The task is to find a crystal with a formation energy of −0.9993 eV/atom, within 0.0900 eV/atom. There are 12 crystals that contain tin to choose from. We calculate them one by one with PBEsol in VASP.

Below is the mean nearest-neighbour distance of each candidate, as found in earlier calculations.

```
candidate    structure  mean nearest-neighbour distance (Å)
Al2Ni7Sn2        P-6m2                                 2.39
Nb4Co4Sn3Pb      P-43m                                 2.55
ZrHfTiSnO8          P2                                 2.00
ZrTiSnPbO6         R3m                                 2.03
Li2WSnO6            R3                                 1.94
Zr3HfNi4Sn4      P-43m                                 2.62
Zr3Fe6Sn2C       P-3m1                                 2.41
NaLaSn2O6        I-42m                                 2.14
Ni2CuSn        Heusler                                 2.55
Li4Sn2S5O           Cm                                 2.25
Zn2Sn3O8          C2/m                                 2.03
ZnAg2SnS4         Ama2                                 2.38
```

Among crystals that contain tin, a larger mean nearest-neighbour distance mostly goes with a higher formation energy. Earlier results show this. It guides our choice.

Our first choice is Zr3Fe6Sn2C. The calculated formation energy is 0.0957 eV/atom.

This is too high. So we pick a crystal with a smaller mean nearest-neighbour distance: NaLaSn2O6, with 2.14 Å. It gives −2.1976 eV/atom.

Linear estimate puts the mean nearest-neighbour distance at about 2.28 Å, so Li4Sn2S5O (2.25 Å) is next. It gives −1.0296 eV/atom.

This is the crystal we want. It took three runs to find it.